Suppose we need the electron affinity of NaBiCl4 (single layer) to be 4.847 eV, within 0.008 eV. Calculations with PBEsol in VASP tell us which biaxial strain in its plane achieves this. Calculations are available only at the following settings: 0, +1, +2 and +4 %.

The search opens with a run at +2 %, which gives 4.775 eV. The value is too low, and the direction to move is not yet known, so a second run follows at +4 %. It yields 4.851 eV.

With that, the target is met within the tolerance, and the search ends. Exactly 4.847 eV would correspond, by interpolation between the runs, to about +3.89 %.